## Search over pressure for the mean nearest-neighbour distance of ZrTiS4 (P-3m1)

The aim was a mean nearest-neighbour distance of 2.4823 Å for ZrTiS4 (P-3m1), with a tolerance of 0.0006 Å, reached by varying the pressure. All runs were done in the unnamed code at the r2SCAN+D3(BJ) level. Runs were available for 0, 0.5, 1, 1.5 and 2 GPa, and only for these.

The first run, at 0 GPa, gave 2.4940 Å.

The result up to this point was too high, and pressure usually brings the atoms closer together. The search accordingly moved to 1 GPa, where the value was 2.4880 Å.

Taking a straight line through the previous two runs, the target lay at about 1.95 GPa. 2 GPa was the nearest setting available and gave 2.4824 Å.

The result lay within the tolerance of the target, so no further runs were made.